## Locating the biaxial strain in the (100) plane at which PdPt3Si4 (Pm) reached the desired volume per atom

For PdPt3Si4 (Pm), the aim was to find the biaxial strain in the (100) plane at which the volume per atom came to 14.615 Å³, to within 0.030 Å³. This was done by calculations with PBEsol, using VASP. No settings other than -1.2, 0, +1.2 and +2.4 % could be used for the runs.

At 0 %, the first calculation yielded 14.810 Å³.

Because stretching a crystal usually gives it more volume, and the value up to this point was too high, -1.2 % was taken as the next setting. It yielded 14.623 Å³.

The result was therefore close enough to the target of 14.615 Å³, and no further runs were made.